A target Young's modulus among crystals of space group R3m

The task is to find, among 10 crystals of space group R3m, one whose Young's modulus is 234.2 GPa, within 8.0 GPa. Candidates are calculated one after another with SevenNet-0 in SevenNet 0.13.0.

Earlier calculations give the following values of volume per atom for the candidates:

| candidate | volume per atom (Å³) |
|---|---|
| Sc4InN5 | 14.95 |
| Cd3PbTe4 | 38.81 |
| LiMg5O3F5 | 11.34 |
| ZrMoCN | 11.25 |
| TaSi7C8 | 10.90 |
| Cd5Te4Se | 35.12 |
| MgAl2O4 | 9.69 |
| CaPt3PbO8 | 14.21 |
| Hf2GeN4 | 12.37 |
| In5As3P2 | 28.17 |

Earlier results for crystals of space group R3m point to a trend. A larger volume per atom mostly comes with a lower Young's modulus, so we pick candidates accordingly.

1. Candidate one: In5As3P2. Result: 53.1 GPa.
2. That's too low, so next is a crystal with a smaller volume per atom: MgAl2O4, at 9.69 Å³. It gives 238.2 GPa.

The result is close enough to 234.2 GPa, so we have found the crystal we were after.